My target is a Fermi velocity of 8.66 ×10⁵ m/s for NbB2 (P6/mmm), with a tolerance of 0.01 ×10⁵ m/s. I vary the pressure and calculate each setting with LDA in GPAW. I have set up calculations at 0, 2, 4, 6 and 8 GPa only. Settings between these values are not possible.

At 2 GPa I get 8.55 ×10⁵ m/s. This is too low. One run does not tell me which direction to go, so I made a second run at 0 GPa, which gives 8.49 ×10⁵ m/s. A straight line through the last two runs reaches the target at about 5.7 GPa. The nearest available setting is 6 GPa, which gives 8.66 ×10⁵ m/s. With that, the target of 8.66 ×10⁵ m/s is met within the tolerance, after three runs in total.